For Ga2In3Sb5 (R3m), the biaxial strain in the (0001) plane is sought at which the volume per atom comes to 33.124 Å³, with a tolerance of 0.070 Å³. Each run is a MACE-MPA-0 calculation in MACE. Calculations are available only at -3, -2, -1 and 0 %.

The search starts at -3 %, where the result is 32.193 Å³. It is known that stretching a crystal usually gives it more volume. Given a result that is too low, the search continued with -2 %, which gave 32.653 Å³. A linear estimate from the last two runs places the target near -1.0 %. The closest setting that can be used is -1 %, and it yields 33.120 Å³. This meets the target 33.124 Å³ within the tolerance, and no further run is needed.

The table below lists all runs described above in the order in which they were carried out.

| strain (%) | volume per atom (Å³) |
|---|---|
| -3 | 32.193 |
| -2 | 32.653 |
| -1 | 33.120 |